A worked search through films that contain sulfur for a given ionisation energy

The question is which of 15 films that contain sulfur has an ionisation energy of 6.696 eV, within 0.090 eV. It is answered by calculating the ionisation energy of the candidates one by one, with HSE03 in VASP. The structures were not relaxed in these calculations. They had already been relaxed with PBEsol. The table below gives the band gap for each candidate, as obtained in earlier calculations.

| candidate | crystal structure | film | band gap (eV) |
|---|---|---|---|
| Zn3BeSeS3(11-20) | P3m1 | 5.6 Å | 3.5 |
| Ge2SnSe2S(11-20) | P3m1 | 7.9 Å | 1.1 |
| Bi2SO2(100) | I4/mmm | 3.8 Å | 2.3 |
| Cd2SeS(11-20) | – | 8 Å, Se at the surface | 2.6 |
| Pb4SeS3(11-20) | R-3m | 4.2 Å | 2.1 |
| Pb3SeS2(10-10) | P-3m1 | 7.3 Å | 1.4 |
| Be3CdSeS3(11-20) | R3m | 7.2 Å | 3.1 |
| In2CS(11-20) | P3m1 | 7.6 Å | 1.0 |
| Na2SO4(010) | Fddd | 4.9 Å | 5.8 |
| TiSnS4(110) | Imma | 10.0 Å | 1.5 |
| TiS2(110) | I-42d | 5.7 Å | 1.6 |
| NaCrS2(11-20) | P-3m1 | 7.0 Å | 1.2 |
| CdZnS2(11-20) | P3m1 | 3.9 Å | 3.6 |
| ThS2(001) | Pnma | 4.3 Å | 3.9 |
| Zn5TeSe2S2(100) | Imm2 | 4.0 Å | 2.6 |

In earlier results for films that contain sulfur, crystals with a larger band gap mostly showed a higher ionisation energy. Candidates are therefore picked with this trend in mind.

To begin with, the ionisation energy of Pb4SeS3(11-20) is calculated. It is 5.145 eV. The result lies below the target. For this reason ThS2(001) is taken next, as its band gap is larger (3.9 eV). A value of 7.301 eV is obtained. The next candidate is chosen with a straight line through the last two results, which meets the target at a band gap of about 3.4 eV. This is closest to Zn3BeSeS3(11-20) (3.5 eV), which gives 6.582 eV. From the last two results, a straight line suggests a band gap of about 3.6 eV. The candidate closest to this is CdZnS2(11-20), with 3.6 eV, and a value of 6.779 eV is found. The target of 6.696 eV is met by CdZnS2(11-20), for which 6.779 eV is obtained. In total, four runs were needed.